### Tuning the maximum zone-centre vibration frequency of Li3Sb (Fm-3m) through the share of Sb replaced by Bi

The aim is to find the share of Sb replaced by Bi at which the maximum zone-centre vibration frequency of Li3Sb (Fm-3m) equals 386 cm⁻¹ to within 2 cm⁻¹. I use PET-OMAD-S calculations carried out with UPET. Only the settings 0, 33.3, 66.7 and 100 % could be computed, so the answer has to be chosen from among them.

I start at 33.3 % and obtain 397 cm⁻¹. Since the result is too high and one run does not indicate the direction, I add a run at 66.7 %, which gives 386 cm⁻¹. The result agrees with 386 cm⁻¹ within the tolerance, which concluded the search. In total I made two runs.